# A target volume per atom among crystals of space group R-3m

To find a volume per atom of 24.515 Å³ within 0.400 Å³ among 11 crystals of space group R-3m, the candidates are calculated one by one with PBE in VASP.

For all candidates, the mean atomic mass is already available, as listed below.

| candidate | mean atomic mass (u) |
|---|---|
| V6FeNi6 | 54.90 |
| CoPdRu2Si8 | 49.35 |
| Al3Cu2 | 41.61 |
| Zn6AlBi | 78.53 |
| Mg2Zn3O5 | 32.47 |
| DyFe12C6 | 47.62 |
| GaPd3BiS2 | 94.58 |
| TiZn | 56.62 |
| Pt3Te4 | 156.52 |
| HfSnO4 | 60.20 |
| YGa4N5 | 43.78 |

Within crystals of space group R-3m, earlier results link a higher mean atomic mass to a larger volume per atom in most cases. The candidates are chosen accordingly.

Starting with Al3Cu2, the volume per atom is found to be 14.383 Å³. The result lies below the target. The search therefore moves to Zn6AlBi, whose mean atomic mass is higher at 78.53 u, and obtains 18.652 Å³. Because the result is too low, GaPd3BiS2 is calculated next. Its mean atomic mass of 94.58 u is higher, and it yields 19.500 Å³. Too low a value calls for a higher mean atomic mass, so Pt3Te4 (156.52 u) follows. It gives 24.643 Å³. This is the crystal that was looked for, and the search ends.